# Finding the strain along [0001] under uniaxial stress at which ThSi (P6_3/mmc) reaches a given volume per atom

We seek the strain along [0001] under uniaxial stress at which ThSi (P6_3/mmc) has a volume per atom of 32.8 Å³. A deviation of 0.1 Å³ is accepted. The volume per atom is calculated with PET-OMat-S, using UPET 0.3.1. Calculations are available only at the following settings: -3, -1.5, 0, +1.5 and +3 %.

The first run, at −1.5 %, gives 33.1 Å³. The current value is too high. We recall that stretching a crystal usually gives it more volume. This points to −3 % as the next setting, and the calculation gives 32.7 Å³. That value falls within the tolerance, and the search stops here. If we interpolate between the runs, exactly 32.8 Å³ corresponds to about −2.63 %.